The search covered 11 crystals that contain aluminium, and the aim was a minimum direct gap of 4.996 eV, within 0.200 eV. The minimum direct gap was obtained for each candidate in turn with rSCAN in VASP.

Previous calculations supplied the mean nearest-neighbour distance of all candidates, which are set out in the following table.

```
candidate	mean nearest-neighbour distance (Å)
LiAlF4 (P-43m)	1.714
Al2O3 (Cmc2_1)	1.721
AlIn2Sb3 (I-4m2)	2.763
Ba2TaAlO6 (P4/mmm)	2.137
InAlSb2 (P3m1)	2.719
AlGaCu2Se4 (I-4)	2.410
AlGaInN3 (P3m1)	1.945
GaAlP2 (Pmc2_1)	2.359
AlGa2P3 (Imm2)	2.359
Ca2TaAlO6 (P4/mmm)	2.034
TaMnAlCo (F-43m)	2.552
```

The selection was guided by earlier results for crystals that contain aluminium, in which the minimum direct gap was mostly smaller where the mean nearest-neighbour distance was larger.

1. The first candidate was AlIn2Sb3, whose minimum direct gap came out at 0.561 eV.
2. The result fell short of the target, and a candidate with a smaller mean nearest-neighbour distance was chosen, Ba2TaAlO6 at 2.137 Å. This gave 1.677 eV.
3. Too low a value led to LiAlF4, whose mean nearest-neighbour distance of 1.714 Å was smaller. The calculation gave 8.411 eV.
4. A straight line through the two most recent results met the target at a mean nearest-neighbour distance of about 1.929 Å. Since AlGaInN3 came nearest with 1.945 Å, it was taken next and gave 1.133 eV.
5. A linear estimate from the last two results placed the target near a mean nearest-neighbour distance of 1.822 Å. The closest remaining candidate was Al2O3, with 1.721 Å, which gave 4.957 eV.

This crystal matched the target, and the search was complete after five runs.